For W3Mo5 (C2), the biaxial strain in the (001) plane is sought at which the density equals 13.980 g/cm³ to within 0.030 g/cm³. The calculations use PET-OMAD-S in UPET 0.3.1. Runs can be carried out at the following settings only: -2.4, -1.2, 0, +1.2 and +2.4 %.

A first run is made at 0 %. It gives 13.827 g/cm³. It is known that stretching a crystal usually lowers its density. With the current value too low, this points to -1.2 % as the next setting, which gives 13.987 g/cm³.

Since this is within the tolerance, the search is closed, having taken two runs in total. Interpolating between the runs gives about -1.15 % for a value of exactly 13.980 g/cm³.